## Biaxial strain in its plane as a control parameter for the mean nearest-neighbour distance of VMoTeS3 (single layer)

At which biaxial strain in its plane does the mean nearest-neighbour distance of VMoTeS3 (single layer) reach 2.413 Å, within 0.002 Å? This section answers the question with PBEsol calculations in VASP 6.6.1. Calculations are available only at -2.4, -1.2, 0, +1.2 and +2.4 %.

Beginning at 0 %, the calculation returns 2.404 Å.
So far the value is too low. It is known that stretching a crystal usually moves its atoms apart. The next run accordingly used +2.4 % and obtained 2.422 Å.
From a linear estimate through the last two points, the target lies at about +1.2 %. The next run therefore uses +1.2 % and gives 2.413 Å.
This lies within the tolerance, and the search ends after three runs.

For reference, the runs described above are listed below in the sequence in which they were made.

| strain (%) | mean nearest-neighbour distance (Å) |
|---|---|
| 0 | 2.404 |
| 2.4 | 2.422 |
| 1.2 | 2.413 |